Which of 9 crystals of three elements has a density of 6.765 g/cm³, within 0.200 g/cm³? To answer this, the density is calculated for one candidate at a time with SevenNet-l3i5 in SevenNet 0.13.0. The mean atomic mass is already known for every candidate and is listed below.

\begin{tabular}{lrr}
\hline
candidate & structure & mean atomic mass (u) \\
\hline
Si8Ge3Sn & P3m1 & 46.8 \\
Nd2SbO2 & I4/mmm & 88.4 \\
HfSiO4 & P-3m1 & 45.1 \\
Li12AgHg3 & Pm-3m & 49.6 \\
HfPd4Ge & P-6m2 & 112.8 \\
ScAuSn & half-Heusler & 120.2 \\
Mg4Ta2O9 & P3 & 40.2 \\
Fe2CoO4 & spinel & 33.5 \\
Li2AlPd & F-43m & 36.8 \\
\hline
\end{tabular}

For crystals of three elements, earlier results indicate that the density is mostly higher where the mean atomic mass is higher. This trend guides the choice. The first candidate is HfSiO4, with a calculated density of 3.321 g/cm³. A higher mean atomic mass is needed after this low result, and Nd2SbO2, at 88.4 u, is calculated next, giving 6.627 g/cm³. Since its value falls within the tolerance, this crystal is the one sought.